There are 11 candidates, all of them crystals that contain scandium. We want one with a volume per atom of 9.20 Å³, accurate to 0.40 Å³. The calculations use r2SCAN, run in the unnamed plane-wave code.

Each candidate's mean atomic mass is given below. These values are known before the search begins.

```
candidate        structure  mean atomic mass (u)
KScHf2O6              Amm2                 53.70
LaScAl2O6              R32                 33.38
Sc4AlN5               C2/m                 27.68
Sc2AsSe               R-3m                 60.95
La3ScGe3             P-6m2                 97.08
ScAl2          cubic Laves                 32.97
YSc2Ga2N5             R-3m                 38.83
LuSc4N5               I4/m                 42.48
Sc4GaPt3              R-3m                104.35
Sc3Al3GaB5N12         P31m                 21.15
MgSc2GeO6           P2_1/c                 28.28
```

For crystals that contain scandium, earlier results link the mean atomic mass to the volume per atom. A higher mean atomic mass mostly comes with a larger volume per atom. The search follows this trend. The first candidate is MgSc2GeO6. Its volume per atom comes out as 9.97 Å³. This is too high. So we choose a crystal with a lower mean atomic mass: Sc4AlN5, with 27.68 u. It gives 10.80 Å³. This is unexpected. The result for Sc4AlN5 is further from the target, although its mean atomic mass pointed the other way. Other factors besides the mean atomic mass must matter. We carry on. We are above the target. We therefore move to a lower mean atomic mass. The candidate Sc3Al3GaB5N12 has 21.15 u and gives 9.45 Å³. This lies within the tolerance. The search therefore stops at this crystal.